We have been working through 13 crystals of space group Cm that contain phosphorus to find one with a formation energy of -0.3356 eV/atom, within 0.0100 eV/atom, by calculating the formation energy of each candidate in turn with PET-OMat-S+D3(BJ) in UPET 0.3.1. For each candidate we already had the mean atomic mass, as shown in the following table.

| candidate | mean atomic mass (u) |
|---|---|
| Al3In3As2P4 | 58 |
| GaInSbP | 84 |
| AlGa2AsP2 | 51 |
| GaAsP2 | 52 |
| Al2In3SbP4 | 64 |
| Al4In8SbAsP10 | 64 |
| AlGaInP3 | 51 |
| Al5As4P | 47 |
| Al2GaP3 | 36 |
| Al7InSb4As2P2 | 63 |
| Ga2AsP | 61 |
| AlGa4P5 | 46 |
| GaIn4Sb2P3 | 87 |

Among crystals of space group Cm that contain phosphorus, a higher mean atomic mass has generally gone together with a higher formation energy in earlier results, so the search was steered accordingly.

For Al4In8SbAsP10, the first candidate, the formation energy turned out to be -0.2658 eV/atom.

Since the value lay above the target, the next candidate was Al3In3As2P4, which has a lower mean atomic mass of 58 u, and its calculation returned -0.3336 eV/atom.

This is the crystal that was sought, so the search ended here after two runs.